**Searching crystals of space group Amm2 for a chosen formation energy**

Here the goal is a formation energy of -2.49 eV/atom, to within 0.10 eV/atom, and the candidates are 13 crystals of space group Amm2. Using SevenNet-l3i5 in SevenNet, we calculate them one at a time. Previous calculations provide a starting point: the mean nearest-neighbour distance of each candidate, shown here.

| candidate | mean nearest-neighbour distance (Å) |
|---|---|
| Ni2Pd3PtSi3 | 2.3764 |
| HfTi4Nb5Si6 | 2.6185 |
| KScZr2O6 | 2.1134 |
| K2TaBiO6 | 2.1622 |
| Na2LiS3 | 2.4426 |
| Zr2HfSiN2 | 2.2464 |
| TiTaAl2 | 2.8342 |
| ZrHf3O8 | 2.0676 |
| BaCaSn2O6 | 2.1738 |
| KSn2BiO6 | 2.1548 |
| Co2NiPt | 2.5068 |
| Nb6PbS16 | 2.4030 |
| Zr2HfPb3O9 | 2.1201 |

Earlier results for crystals of space group Amm2 offer a useful guide: those with a larger mean nearest-neighbour distance mostly have a higher formation energy as well.

1. The first candidate is Co2NiPt, with a formation energy of -0.08 eV/atom.
2. The value lies above the target. A crystal with a smaller mean nearest-neighbour distance should help, so ZrHf3O8 (2.0676 Å) is next, giving -3.45 eV/atom.
3. A linear estimate from the last two results points to a mean nearest-neighbour distance near 2.1927 Å. Of those still untested, BaCaSn2O6 is closest at 2.1738 Å, and it comes out at -2.13 eV/atom.
4. The last two results, joined by a straight line, reach the target at a mean nearest-neighbour distance of about 2.1448 Å. Among the remaining crystals, KSn2BiO6 is nearest with 2.1548 Å, giving -1.51 eV/atom.
5. KSn2BiO6 breaks the rule of thumb. Its result lies further from the target, which shows that the mean nearest-neighbour distance alone does not decide the outcome. We need to bring the value down, so the next crystal should have a smaller mean nearest-neighbour distance. We pick KScZr2O6 (2.1134 Å) and get -2.98 eV/atom.
6. The value lies below the target. A crystal with a larger mean nearest-neighbour distance should help, so Zr2HfPb3O9 (2.1201 Å) is next, giving -2.48 eV/atom.

That settles it: this crystal is the one we were after.